We want to find the strain along [001] under uniaxial stress at which TiIrO4 (Cmmm) has a maximum zone-centre phonon frequency without LO shift of 765.2 cm⁻¹, to within 0.5 cm⁻¹, using PBEsol calculations in the unnamed plane-wave code. Calculations are available only at the following settings: -2, -1, 0, +1 and +2 %.

The search opens with a run at 0 %, which gives 769.6 cm⁻¹.

The value is above the target, but a single run does not show the direction, so we try -2 % next and obtain 774.8 cm⁻¹.

A linear estimate from the last two points puts the target near +1.7 %, so we run at +2 %, the closest setting, and obtain 764.9 cm⁻¹.

Since this agrees with 765.2 cm⁻¹ within the tolerance, the search is complete after three runs.

Each run mentioned above appears in the table that follows, listed in the sequence in which it was made.

```
strain (%)  max. phonon at Γ, no LO shift (cm⁻¹)
0                                          769.6
-2                                         774.8
2                                          764.9
```